The goal is the strain along [110] under uniaxial stress that brings the uniaxial stress of GaAs (zinc blende) to -3.1 GPa, within 0.3 GPa. We calculate with r2SCAN in VASP. For this question, the data set offers runs at -2.4, -1.2, +1.2 and +2.4 % and nowhere else.

At +1.2 %, the first calculation yields 1.4 GPa.

The value so far is too high. Since more stretching needs more tensile stress, the search moves to -2.4 %, which gives -3.1 GPa.

That matches the target of -3.1 GPa within the tolerance, and the search ends after two runs.